# Selecting from crystals that contain bismuth by effective electron mass

Which of 11 crystals that contain bismuth has an effective electron mass of 0.732 mₑ, within 0.030 mₑ? The effective electron mass is calculated for one candidate at a time with PBEsol+D3(BJ) in SIESTA 5.4.2. Values of the band gap are already available for all candidates from earlier calculations and are summarized in the following table.

| candidate | band gap (eV) |
|---|---|
| Rb2LiBiCl6 (P4/mmm) | 1.123 |
| Cs2LiBiCl6 (P4/mmm) | 0.930 |
| KLiBi2O6 (R3) | 0.301 |
| BiSbO4 (C2/c) | 2.502 |
| Cs2NaBiF6 (Fm-3m) | 4.982 |
| LiBiBr2Cl2 (Cmmm) | 2.475 |
| K2LiBiCl6 (P4/mmm) | 1.343 |
| Cs2CuBiF6 (Fm-3m) | 1.158 |
| Cs2InBiF6 (Fm-3m) | 1.583 |
| Cs2AgBiF6 (Fm-3m) | 2.487 |
| Ca8Bi4SO (Cmmm) | 0.779 |

For crystals that contain bismuth, earlier results indicate that the effective electron mass is mostly larger when the band gap is larger. The search makes use of this.

1. For Cs2NaBiF6, the first candidate, the effective electron mass comes out as 1.520 mₑ.
2. Since the result is too high, the next candidate should have a smaller band gap. We choose Cs2AgBiF6, with 2.487 eV, and obtain 0.730 mₑ.

The search thus ends with this crystal, which meets the target within the tolerance.